The aim of this part of the work was to locate the share of Ge replaced by As for which the lattice parameter c of Si3Ge2C (Cm) equals 8.605 Å within a tolerance of 0.004 Å. The calculations were carried out with r2SCAN in the unnamed code. Since runs are possible only at 0, 8.33, 12.5 and 25 %, the answer is restricted to these values.

The search started from 12.5 %, which gives a value of 8.542 Å.

This value is too low, and since a single run does not show in which direction to proceed, a second calculation was performed at 0 %, giving 8.607 Å. The result is thus within the tolerance, and the search concluded after two runs in total.